Finding the biaxial strain in the (100) plane that gives NbWSi4 (C2/m) a chosen volume per atom

The aim is to find the biaxial strain in the (100) plane that brings the volume per atom of NbWSi4 (C2/m) to 14.58 Å³ within 0.03 Å³. We calculate this with PBE in VASP. We compute this quantity only at 0, +0.75, +1.5 and +2.25 %.

Starting at 0 %, we obtain a value of 14.21 Å³.

Because stretching a crystal usually gives it more volume and the present value is too low, we choose +1.5 % as the next setting. It gives 14.56 Å³.

This run satisfies the tolerance and completes the search.